Adjustment of biaxial strain in the (111) plane to reach a specified electronic permittivity for MgO (rock salt)

For MgO (rock salt), the biaxial strain in the (111) plane yielding an electronic permittivity of 3.20 to within 0.01 is sought. PBEsol calculations with VASP are used for this purpose. The search was confined to the discrete settings 0, +1.5, +3 and +4.5 %.

A value of 3.24 results from the initial calculation at +3 %. Since the value is too high and its dependence on the setting is not yet known, a run at +1.5 % is added, giving 3.20. The tolerance is therefore satisfied, and the search was completed after two runs.